Tuning the density of states near the Fermi level of MoP2 (C2/m) by thickness of a film with (100) faces

We want to find the thickness of a film with (100) faces at which MoP2 (C2/m) has a density of states near the Fermi level of 0.620 states/eV per atom, within 0.020 states/eV per atom. The runs are done with PBEsol, using SIESTA. We should keep in mind that runs can only be made at the following settings: 3.7, 7.4, 11.1 and 14.7 Å.

A first run at 11.1 Å yields 0.351 states/eV per atom. The value is below the target. With a single point the direction is not yet known, so a second run follows at 3.7 Å. It gives 0.631 states/eV per atom. That meets the tolerance, and we can stop after two runs.